Which of 9 crystals that contain selenium has a mean nearest-neighbour distance of 3.0191 Å, to within 0.0200 Å? We calculate the mean nearest-neighbour distance for one candidate at a time, using r2SCAN in VASP. The table below gives the mean atomic mass of each candidate, which is known in advance.

```
candidate   structure  mean atomic mass (u)
Mg4Se3S         Pm-3m                  45.8
Zr3HfSe8         Cmmm                  90.3
Li2Cu2TeSe       P4mm                  57.9
BaTiSe3          P4mm                  84.4
Ge3Te2Se        P-3m1                  92.0
TiPbSeO2       P4/mmm                  73.2
Pb2SeS          P-3m1                 131.4
PbSe        rock salt                 143.1
Zn2Pb2Se3S         Pm                 101.8
```

Among crystals that contain selenium, earlier results show that a higher mean atomic mass mostly goes with a larger mean nearest-neighbour distance. This trend helps us decide which candidate to try next.

The search opens with Mg4Se3S, whose mean nearest-neighbour distance is 2.7000 Å. The value lies below the target, so the next candidate should have a higher mean atomic mass. We take BaTiSe3, with 84.4 u, and obtain 2.6654 Å. With BaTiSe3 the value moved the wrong way, which shows that the mean atomic mass is not the only thing that matters. We carry on. We are below the target and therefore move to a higher mean atomic mass. For Pb2SeS, at 131.4 u, we find 3.0315 Å. With this result the search ends, since the crystal matches the target of 3.0191 Å.